At which strain along [100] under uniaxial stress does the minimum direct gap of Ge2SiN4 (P2_1/m) reach 2.76 eV, within 0.01 eV? PBEsol calculations in GPAW answer this. Calculations are available only at -2, -1, 0, +1 and +2 %.

The search begins at 0 % with a result of 2.81 eV. The value lies above the target, and a probe at -1 % follows to find the direction. It returns 2.85 eV. By linear estimate from the last two runs, the target lies near +1.3 %. The run at +1 %, the closest setting available, gives 2.76 eV. The result lies within the tolerance, and the search stops here.